### Tuning the transverse strain of Ba2ZrTiO6 (P4/mmm) by strain along [001] under uniaxial stress

The aim is to find the strain along [001] under uniaxial stress that gives Ba2ZrTiO6 (P4/mmm) a transverse strain of 0.13 %, to within 0.03 %. Runs with rigid-ion Morse in LAMMPS 22 Jul 2025 settle the question. Runs are available only at the following settings: -1, -0.5, +0.5 and +1 %.

The search starts at −1 %, which gives 0.27 %. At this point the value is too high. We know that a crystal that is stretched in one direction usually shrinks across it. Following that, the next choice is −0.5 %, and the result is 0.14 %. This result is close enough to the target of 0.13 %, and the search stops after two runs.